At which biaxial strain in the (0001) plane does the density of states near the Fermi level of Ni4Si3Ge (R3) come to 0.440 states/eV per atom, within 0.010 states/eV per atom? To answer this, PBE calculations are run in the unnamed plane-wave code at several settings. Runs are available only at the following settings: -3.6, -2.4, -1.2 and 0 %.

The first run, at 0 %, gives 0.360 states/eV per atom. Because the first run was made at an extreme setting and came out too low, every remaining choice lies on one side of it. The workflow therefore moves to -1.2 %, and this run returns 0.372 states/eV per atom. The last step went the right way but not far enough, so the next run is at -2.4 %, further on. It gives 0.409 states/eV per atom. A straight line through the last two runs reaches the target at about -3.4 %. The nearest available setting is -3.6 %, which gives 0.477 states/eV per atom. The target of 0.440 states/eV per atom lies between the results for -3.6 % and -2.4 %, which are neighbouring settings, but neither result is within the tolerance. The closest is -2.4 %, with 0.409 states/eV per atom. A straight line between the two results reaches the target at about -2.9 %.